The task is to find the pressure at which CuSbSeO (R3m) has a volume per atom of 16.5 Å³, within 0.1 Å³. Each trial is a PBEsol calculation in VASP. The settings at which a run can be made are 0, 2, 4 and 8 GPa, and none besides.

A first calculation at 0 GPa yields 18.1 Å³.

It is known that pressure lowers the volume per atom. With the present result too high, that points us towards 4 GPa, and the calculation there gives 17.2 Å³.

The straight line through the last pair of points crosses the target at about 7.1 GPa, so the next run is at 8 GPa, the nearest setting. It yields 16.6 Å³.

This meets the target of 16.5 Å³ within the tolerance, and the search ends after three runs.

The table that follows lists each run in turn, in the order in which it was made.

```
pressure (GPa)	volume per atom (Å³)
0	18.1
4	17.2
8	16.6
```